### Crystals that contain molybdenum: selection by formation energy

Among 11 crystals that contain molybdenum, one is sought whose formation energy equals 0.2454 eV/atom within 0.0400 eV/atom. Each candidate is calculated in turn with LAK in VASP. For each candidate, the volume per atom has already been calculated. These values are given in the table that follows.

```
candidate  structure  volume per atom (Å³)
TiCu2AgMo       I4mm                  15.3
NbWMo2         F-43m                  16.9
Ti2RuMo      Heusler                  15.7
V3MoN4         P-6m2                   9.2
WMo3            Immm                  16.4
MnAlMo          I4mm                  13.8
NbMo            R-3m                  18.0
Mo2N           P-31m                  12.6
VMoC2          P-3m1                  10.2
TaMoN2         P-3m1                  10.7
VMo2N3           R32                   9.9
```

In earlier results for crystals that contain molybdenum, those with a larger volume per atom mostly had a higher formation energy. The search relies on this trend when choosing candidates.

The first calculation is made for TaMoN2 and yields -0.6582 eV/atom.

This is too low, so the next candidate should have a larger volume per atom: NbWMo2, with 16.9 Å³. It gives -0.0397 eV/atom.

The result lies below the target, so the search turns to NbMo, whose volume per atom of 18.0 Å³ is larger. Its calculated value is 0.2628 eV/atom.

That result is within the tolerance, so this is the crystal that was sought.